The goal here is to find, among 13 crystals of space group P1 that contain nitrogen, one with a mean nearest-neighbour distance of 2.056 Å, within 0.010 Å. Candidates were calculated one after another with r2SCAN in the unnamed plane-wave code.

Below are the candidates with their mean atomic mass, a property known in advance.

```json
[
  {"candidate": "Si2GeN4", "mean atomic mass (u)": 26.40},
  {"candidate": "Al2GaInN4", "mean atomic mass (u)": 36.82},
  {"candidate": "Zn4SiGe3N8", "mean atomic mass (u)": 38.72},
  {"candidate": "Li2SeC2SN2", "mean atomic mass (u)": 22.12},
  {"candidate": "SiGe3N4O2", "mean atomic mass (u)": 33.40},
  {"candidate": "Ti3GeN4O2", "mean atomic mass (u)": 30.43},
  {"candidate": "Zn4Si3GeN8", "mean atomic mass (u)": 33.15},
  {"candidate": "Ga3In2AsN4", "mean atomic mass (u)": 56.98},
  {"candidate": "TiGe3N4O2", "mean atomic mass (u)": 35.38},
  {"candidate": "YGa9In2N12", "mean atomic mass (u)": 46.42},
  {"candidate": "Mg4SiGeSn2N8", "mean atomic mass (u)": 34.21},
  {"candidate": "YSc2Al2InN6", "mean atomic mass (u)": 35.97},
  {"candidate": "TiTaNbCN2", "mean atomic mass (u)": 60.29}
]
```

For crystals of space group P1 that contain nitrogen, previous calculations suggest a simple rule: where the mean atomic mass is higher, the mean nearest-neighbour distance is mostly larger. The next candidate is picked accordingly.

First in line is Zn4SiGe3N8. Its mean nearest-neighbour distance is 1.853 Å. The value falls short, which points to a crystal with a higher mean atomic mass. Next is Ga3In2AsN4 (56.98 u), giving 2.050 Å. This crystal is the one we were looking for, so the search stops here.